Target: a volume per atom of 11.593 Å³ for Sc3InN4 (P4/mmm), within 0.005 Å³. I vary the strain along [001] under uniaxial stress and calculate with PBEsol, using Quantum ESPRESSO. I can only run the calculation at 0, +0.5, +1 and +1.5 %.

I start at 0 %. It gives 11.529 Å³.

I need to correct a value that is too low. Given that stretching a crystal usually gives it more volume, the setting to try is +1 %. It yields 11.591 Å³.

This is close enough to 11.593 Å³. The search ends after two runs.